Biaxial strain in the (0001) plane as a handle on the minimum direct gap of Al3As2P (P3m1)

The goal is to find the biaxial strain in the (0001) plane at which the minimum direct gap for Al3As2P (P3m1) comes to 2.05 eV, within 0.01 eV. I ran PW91 calculations in Elk at several settings. The atomic positions and cells were relaxed with PBEsol first, and the calculations here were run on those structures. Runs are limited to -0.5, 0, +0.5 and +1 %, and no other settings are available.

I started at 0 % and got 2.16 eV. Too high. With only one point it isn't clear which way to move, so I tried +0.5 % next and got 2.11 eV. From the last two runs, a linear estimate gives about +1.10 %. The next run is at +1 %, the closest setting available, and it gives 2.05 eV. That's within the tolerance, so the search is done.